**Finding the biaxial strain in the (001) plane that gives LiAl2Rh (Heusler) the wanted volume per atom**

This entry searches for the biaxial strain in the (001) plane at which the volume per atom of LiAl2Rh (Heusler) is 13.717 Å³, allowing 0.010 Å³. PBEsol calculations in GPAW supply the values. The calculations can be set up at -1, 0, +1 and +2 %, and at no other settings.

Starting at 0 %, the calculation gives 13.511 Å³.

So far the result is too low. It is known that stretching a crystal usually gives it more volume. That points to +2 % as the next setting, and it gives 13.711 Å³. With this result inside the tolerance, the search is complete after two runs.